We look for the biaxial strain in the (110) plane that gives PbSe (rock salt) a density of 8.340 g/cm³, to within 0.020 g/cm³, using PBEsol in Quantum ESPRESSO. The setup allows runs at -0.8, 0, +0.8 and +1.6 % and at no other settings.

Starting point 0 %. Result: 8.379 g/cm³. We know that stretching a crystal usually lowers its density. With the value too high, the next setting is +1.6 %, and it returns 8.213 g/cm³. The runs at 0 % and +1.6 % enclose the target. At +0.8 %, between the two, we obtain 8.295 g/cm³. The available settings offer no match. 0 % and +0.8 % are neighbours whose results enclose 8.340 g/cm³, and both miss it by more than the tolerance. The nearest is 0 %, which gives 8.379 g/cm³, and a straight line between the results crosses the target near +0.37 %.